Runs in UPET with PET-MAD-S 1.6 are used to find the biaxial strain in the (11-20) plane at which the mean nearest-neighbour distance of NbMoSiC (R3m) comes to 2.224 Å, to within 0.004 Å. No setting other than -3.6, -2.4, -1.2 and 0 % can be run.

A first run is made at 0 %. It gives 2.272 Å. −2.4 % is tried next because the value so far is too high and stretching a crystal usually moves its atoms apart. The result is 2.224 Å. That meets the target of 2.224 Å within the tolerance, so no further runs are needed.